This part looks for a crystal among 11 films that contain gallium whose electron affinity is 3.702 eV, with a tolerance of 0.030 eV. Candidates are calculated one after the other with HSE06@PBE, using GPAW 26.7.0. A separate method, PBEsol, was used to relax the crystal structures before these calculations were made.

The band gap of each candidate is already known from earlier calculations and is listed in the table below.

| candidate | crystal structure | film | band gap (eV) |
|---|---|---|---|
| Al5Ga3In2N10(11-20) | – | 8 Å, In at the surface | 2.5 |
| AlGaS3(010) | C2/m | 3.6 Å | 2.6 |
| GaAgTe2(110) | I-42d | 8.9 Å | 1.9 |
| GaPO4(110) | C222_1 | 9.9 Å | 5.8 |
| Ga5Sb4As(100) | I-4 | 19.0 Å | 1.1 |
| GaInAsP(010) | Pm | 10.2 Å | 1.6 |
| Ga3InAs2P2(010) | Cm | 4.0 Å | 2.3 |
| LiGaO2(11-20) | R-3m | 7.3 Å | 4.1 |
| GaInTe5(100) | I-4 | 15.9 Å | 1.5 |
| AlGa2N3(010) | Imm2 | 4.7 Å | 2.5 |
| AlGaInN3(001) | P2_1 | 4.9 Å | 2.4 |

Among films that contain gallium, the electron affinity has mostly been found to decrease as the band gap becomes larger in earlier results, so this helped decide which candidate to try next.

The first calculation is for LiGaO2(11-20) and gives 3.022 eV. Since the result is below the target, a crystal with a smaller band gap is chosen next. This is GaInAsP(010), whose band gap is 1.6 eV, and it gives 3.873 eV. A straight line through the two latest results points to a band gap near 2.1 eV. The remaining candidate closest to this is Ga3InAs2P2(010) (2.3 eV). The calculation yields 3.415 eV. The last two results give a straight line. The target lies at a band gap of about 1.9 eV. Of the candidates left, GaAgTe2(110) is closest (1.9 eV). It gives 3.683 eV. This is within the tolerance of the target, so this crystal is the one that was looked for.